The goal is to find, among 13 crystals of space group R3m, a crystal whose band gap is 4.2 eV to within 0.2 eV. The band gap was computed with HSE06 in VASP, candidate by candidate. For the geometries, I used structures that had already been relaxed with PBE, a different method. The mean atomic mass is already known for every candidate:

```
candidate	mean atomic mass (u)
GaInSbAs	95
Ga2In3Sb3As2	100
Ga7As2P5	57
LaScSb2O6	52
Zn4CdTe2S3	73
MgHfTiPbO6	55
Mg5Te3Se2	66
Al4SbAsP2	46
CdSnTeS	98
Cd2TeSe	108
Ga2In2SbP3	73
CdHgS2	94
Al2In3Sb2As3	87
```

The earlier results for crystals of space group R3m point to a trend: a higher mean atomic mass mostly goes along with a smaller band gap. That's what guides the choice here.

The first candidate is CdSnTeS, and its band gap comes out at 0.9 eV.

That's too low, so next is a crystal with a lower mean atomic mass: LaScSb2O6, at 52 u. It gives 4.6 eV.

Going by a straight line through the last two results, the target sits at roughly 57 u in mean atomic mass. Next is Ga7As2P5 (57 u), the closest match left, at 1.9 eV.

The linear estimate from the last two results is a mean atomic mass of about 53 u. MgHfTiPbO6 comes closest among those left, with 55 u, and gives 4.1 eV.

This crystal fits 4.2 eV, which means the search is over after four runs.